Choosing the strain along [001] under uniaxial stress at which BaZrO3 (I4/mcm) attains a required volume per atom

At which strain along [001] under uniaxial stress does the volume per atom of BaZrO3 (I4/mcm) reach 14.564 Å³, to within 0.005 Å³? Calculations with PBEsol in Quantum ESPRESSO 7.5 are used to find out. A run may be requested at -1.5, -1, -0.5 and 0 %, but not at any other setting.

We begin at 0 %, which gives 14.640 Å³.

The current value is too high. It is known that stretching a crystal usually gives it more volume, so the appropriate next step is -1 %, for which the value is 14.567 Å³.

The result falls within the tolerance, so no further runs are needed. In all, two runs were made.